Target: a band gap of 1.199 eV for ZnSnO2 (P4mm), within 0.040 eV. I vary the pressure and calculate with rev-vdW-DF2, using VASP. Only 0, 2, 4 and 6 GPa can be computed, so I stay with those.

First run, at 0 GPa: 1.508 eV. I started at one end of the available settings and the value was too high. Every remaining setting lies on one side. With 4 GPa the value is 0.924 eV. Drawing a straight line through the last two results, I expect the target at about 2.1 GPa. At 2 GPa, the nearest setting, the result is 1.210 eV. That is within the tolerance, so I stop here.